Dependence of the density of NbW2Mo3 (C2/m) on biaxial strain in the (010) plane

The biaxial strain in the (010) plane at which the density of NbW2Mo3 (C2/m) reaches 12.979 g/cm³, within 0.020 g/cm³, is determined from PBEsol calculations performed with VASP. Only the settings -1.6, -0.8, 0, +0.8 and +1.6 % were accessible to the calculations.

A value of 13.242 g/cm³ results from the initial calculation at -0.8 %. +0.8 % was tried next, because the value so far was too high and stretching a crystal usually lowers its density. It gave 13.019 g/cm³. The direction is confirmed but the distance is too short, so the next run is placed at +1.6 %. It results in 12.905 g/cm³. No setting meets the tolerance. The neighbouring settings +0.8 % and +1.6 % give results either side of the target of 12.979 g/cm³, but neither lies close enough. The nearer is +0.8 %, with 13.019 g/cm³, and a straight line between the two results reaches 12.979 g/cm³ at about +1.08 %.